Pressure and the lattice parameter a of Be (hcp)

This entry tracks a search over pressure for Be (hcp). The target is a lattice parameter a of 2.237 Å within 0.002 Å, and each run uses r2SCAN+D4 in VASP. Runs can be done at 0, 1.5, 3, 4.5 and 6 GPa only.

At 0 GPa, the first calculation returns 2.255 Å.

Because pressure usually shortens the lattice parameters, a value that is too high means stepping toward 3 GPa. Result: 2.237 Å.

That is within tolerance, so the search stops here.